The exercise asked which of 15 crystals of three elements had an effective electron mass of 0.44 mₑ, within 0.02 mₑ. The effective electron mass was calculated with optB88-vdW in SIESTA 5.4.2, one candidate at a time. From earlier calculations, the band gap was available for all candidates, as shown here.

| candidate | band gap (eV) |
|---|---|
| SrSnBr4 (P4/nmm) | 2.232 |
| Al2GeSe (I-42d) | 1.253 |
| LaAuO2 (Pnnm) | 2.383 |
| ZnBeS2 (P3m1) | 3.218 |
| RbTlO2 (R-3m) | 0.807 |
| Al4AsP3 (Amm2) | 1.465 |
| Zn4TeSe3 (R3m) | 0.439 |
| KPbCl3 (cubic perovskite) | 2.162 |
| LaYO3 (P3m1) | 3.989 |
| Mg2CdO3 (Immm) | 1.695 |
| Sr2NF (R-3m) | 1.496 |
| ZnSiN2 (R-3m) | 2.218 |
| Zn3SeS2 (P3m1) | 1.378 |
| KH2N (P4_2/ncm) | 2.582 |
| Ag3AuCl4 (P-43m) | 0.855 |

Among crystals of three elements, earlier results showed that the effective electron mass was mostly larger where the band gap was larger. The search followed this trend.

1. We began with Mg2CdO3 and obtained 0.25 mₑ.
2. The last value fell short of the target, so LaAuO2, with its larger band gap of 2.383 eV, was calculated next, giving 0.45 mₑ.

The result was within the tolerance of the target, which identified this crystal as the one sought.